### Lattice parameter a of Ca3TaBiO7 (I4mm) as a function of pressure

We asked at which pressure the lattice parameter a of Ca3TaBiO7 (I4mm) reaches 3.8588 Å, to within 0.0005 Å, and answered this with vdW-DF-C09 calculations in SIESTA. Only the settings 0, 0.5, 1 and 2 GPa are accessible in these calculations.

The search begins at 2 GPa, with a result of 3.8531 Å.

At this point the value is too low. It is known that pressure usually shortens the lattice parameters. Following this, we chose 0.5 GPa, which gives 3.8613 Å.

Fitting a straight line to the last two points gives an estimate of about 0.96 GPa. The next run is at the nearest available setting, 1 GPa, and gives 3.8585 Å.

This is within the tolerance of the target, and the search ends here.

The table below lists all runs described above, in the order in which they were carried out.

| pressure (GPa) | a (Å) |
|---|---|
| 2 | 3.8531 |
| 0.5 | 3.8613 |
| 1 | 3.8585 |